The task is to find the strain along [0001] under uniaxial stress at which SiO2 (P6_222) has a minimum direct gap of 6.196 eV, to within 0.009 eV. Calculations with PBE, performed in GPAW, provide the answer. Before the present calculations, all structures were relaxed with r2SCAN. Each run must use one of the following settings: -1, 0, +1 and +2 %.

At 0 %, the calculation yields 6.147 eV. This is too low. Since a single run does not show in which direction to proceed, a second run is made at -1 %. It gives 6.201 eV. The result falls within the tolerance, and the search stops after two runs.